Solving for the biaxial strain in the (001) plane at which AlCoCuAg (I-4m2) reaches a target mean nearest-neighbour distance

Task: find the biaxial strain in the (001) plane that brings the mean nearest-neighbour distance of AlCoCuAg (I-4m2) to 2.6127 Å. The result may deviate by 0.0050 Å. We compute with PBEsol in VASP. The search is limited to the settings -2, -1, 0, +1 and +2 %.

At 0 %, the first run yields 2.5873 Å. The value so far is too low. We know that stretching a crystal usually moves its atoms apart. The next setting is therefore +1 %. It gives 2.6133 Å. The target of 2.6127 Å is met within the tolerance. The search stops here.